## Searching among crystals of four elements for a given minimum direct gap

One at a time, 12 crystals of four elements are calculated with PBEsol in GPAW until one has a minimum direct gap of 1.5 eV, within 0.1 eV.

For all candidates the mean atomic mass is known beforehand:

```
candidate	structure	mean atomic mass (u)
K2NaSbCl6	Fm-3m	43.56
Cs2NaGaCl6	P4/mmm	57.12
K3TaNb2O9	Cm	41.87
Bi3SbTe3S3	Cm	122.77
MgZn4Hg3S8	Pm	71.50
CsAuBr2Cl	Cm	105.03
TaPbSbO6	F-43m	67.32
Ca2TaBiO6	Amm2	56.61
BaSrBi4O12	P2/m	69.60
Ba2Zr2Ti3O12	R-3	41.72
NaH2ClO	Cmcm	15.29
MgCd5Se3S3	Pm	76.62
```

Among crystals of four elements, a higher mean atomic mass mostly goes with lower values of minimum direct gap, according to earlier results. The search uses this.

1. Calculated first, Bi3SbTe3S3 gives 0.6 eV.
2. The value is too low, so CsAuBr2Cl is tried next for its lower mean atomic mass of 105.03 u. It gives 0.3 eV.
3. The result for CsAuBr2Cl moved away from the target, against the rule of thumb, so the mean atomic mass is not all that counts. The search goes on. Since the value is too low, the next candidate should have a lower mean atomic mass. MgZn4Hg3S8, with 71.50 u, gives 0.7 eV.
4. Too low. Moving to a lower mean atomic mass, the next candidate is Ca2TaBiO6 (56.61 u), which yields 3.4 eV.
5. Linear estimate from the last two results: a mean atomic mass of about 67.09 u. Next is TaPbSbO6, nearest at 67.32 u, giving 2.8 eV.
6. This is above the target. A candidate with a higher mean atomic mass should help, and BaSrBi4O12 has one, at 69.60 u. Its result is 1.5 eV.

This crystal is the one looked for, found after six runs.